### Search over biaxial strain in the (0001) plane for a chosen band gap of Ge4PbTe2Se3 (R3m)

The question was at which biaxial strain in the (0001) plane the band gap of Ge4PbTe2Se3 (R3m) would be 0.79 eV, with a tolerance of 0.02 eV. It was answered by runs with optB88-vdW in CP2K. At no setting other than -1.2, 0, +1.2 and +2.4 % was a run possible.

At -1.2 %, the starting point, the result was 0.47 eV.

The first run, at an extreme setting, had fallen short of the target. With only one direction open, 0 % came next. Its result was 0.61 eV.

A linear estimate from the last two runs gave about +1.5 %, and the calculation was therefore made at +1.2 %, the nearest setting, yielding 0.72 eV.

The straight line through the two most recent results crossed the target near +2.0 %. At +2.4 %, the nearest available setting, the result was 0.79 eV.

The target of 0.79 eV was thereby met within the tolerance, and the search ended after four runs.